## Determination of the biaxial strain in the (0001) plane that gives Ga2Ge3Te6 (R3m) a specified strain normal to the plane

The objective is a strain normal to the plane of -1.8 % for Ga2Ge3Te6 (R3m), to within 0.2 %, by adjusting the biaxial strain in the (0001) plane. Each run is a vdW-DF-cx calculation in SIESTA 5.4.2. Only the following settings can be evaluated: -2, -1, +1 and +2 %.

An initial run is made at +1 % and gives -1.2 %. The value so far is too high. Since a crystal that is stretched in a plane usually gets thinner across it, the next run uses +2 %, which gives -2.2 %. No setting is found. The target of -1.8 % falls between the results of +1 % and +2 %, which are adjacent settings, and neither is within the tolerance. The result for +2 %, -2.2 %, is the closer of the two. Linear interpolation gives about +1.6 % as the setting that would meet the target.